At which biaxial strain in the (001) plane does the volume per atom of MgSiN2 (I-42d) reach 10.56 Å³, within 0.01 Å³? To answer this, calculations with PBEsol in VASP are run at several settings. A run is possible at each of -2.4, -1.2, 0, +1.2 and +2.4 %, and these are the only settings we can use.

The search opens with a run at 0 %, and the result is 10.61 Å³. The result up to this point is too high. It is known that stretching a crystal usually gives it more volume, so the setting has to be shifted accordingly, and with -1.2 % the calculation gives 10.55 Å³. That is within the tolerance around the target of 10.56 Å³, which brings the search to an end. The runs, interpolated, put the setting for exactly 10.56 Å³ at approximately -1.00 %.